The task is to find, among 8 crystals of space group P-42m, one with an elastic constant C11 of 85 GPa within 2 GPa. Candidates are calculated one by one with LDA in CP2K. From earlier calculations, the candidates have the following values of formation energy:

| candidate | formation energy (eV/atom) |
|---|---|
| Al2HgTe4 | -0.377 |
| CaCdHg6S8 | -0.532 |
| In4SbAsP2 | -0.156 |
| Al4SbAsP2 | -0.443 |
| ZnAl2Te4 | -0.455 |
| Ga4SbAsP2 | -0.283 |
| Si5GeSn2 | 0.112 |
| Al4Bi2SbAs | -0.138 |

For crystals of space group P-42m, earlier results link a higher formation energy to a higher elastic constant C11 in most cases. The choice of the next candidate follows this trend.

The first candidate is Al2HgTe4, with an elastic constant C11 of 56 GPa. The value is too low. With a higher formation energy of -0.156 eV/atom, In4SbAsP2 is next and gives 85 GPa. The result lies within the tolerance, so this crystal is the one sought. The search took two runs.